A worked example: biaxial strain in the (10-10) plane and the mean nearest-neighbour distance of Y2AlAuTe5 (P3m1)

For Y2AlAuTe5 (P3m1), we look for the biaxial strain in the (10-10) plane that gives a mean nearest-neighbour distance of 2.895 Å (within 0.003 Å). Calculations with rev-vdW-DF2 in VASP will tell us. Keep in mind that we cannot pick any setting we like. Runs exist for 0, +0.8, +1.6 and +2.4 % and nothing else.

Run one, at 0 %, gives 2.930 Å. The first run sat at the edge of the available settings. Its result was too high, so every remaining candidate lies on one side. We try +1.6 % and get 2.886 Å. Now the target is bracketed. It falls between the values at 0 % and +1.6 %. We run at +0.8 %, in between. The result is 2.895 Å. The result lies within the tolerance. The search is over after three runs.